### Finding the biaxial strain in the (0001) plane for a target band gap in YSc2In2N5 (R-3m)

The goal is a band gap of 0.64 eV for YSc2In2N5 (R-3m), within 0.01 eV. The setting varied is the biaxial strain in the (0001) plane. Calculations use PBE in CP2K. PBEsol was used for an earlier relaxation of the crystal structures. Calculations are restricted to the settings -0.8, 0, +0.8 and +1.6 %.

At +1.6 %, the first run gives 0.85 eV.
An extreme setting was used first. Its result is too high. This leaves the settings on one side only. The workflow selects +0.8 % from them and obtains 0.78 eV.
A straight line through the last two runs reaches the target at about -0.80 %. The nearest available setting is -0.8 %. The run at -0.8 % gives 0.64 eV.
This value lies within the tolerance. The search is complete after three runs.